## Adjustment of biaxial strain in the (001) plane for a prescribed maximum atomic spin moment of FeSe (Cmme)

For FeSe (Cmme), the biaxial strain in the (001) plane is to be found at which the maximum atomic spin moment equals 1.614 μB to within 0.010 μB. The question is answered by calculations with LDA, using GPAW 26.7.0. The structures used here were obtained beforehand by relaxation with rVV10. No settings other than -1.5, -0.75, 0, +0.75 and +1.5 % were considered in the calculations.

The value obtained in the first run, at +1.5 %, is 1.758 μB. The extreme setting used first gave too high a value. Consequently, only the settings on one side were left to be tried, and the run with +0.75 % followed, yielding 1.685 μB.

The last two runs, joined by a straight line, place the target at about +0.02 %. At 0 %, the nearest setting available, 1.613 μB is obtained. With 1.613 μB at 0 %, the target is reached. The search required three runs.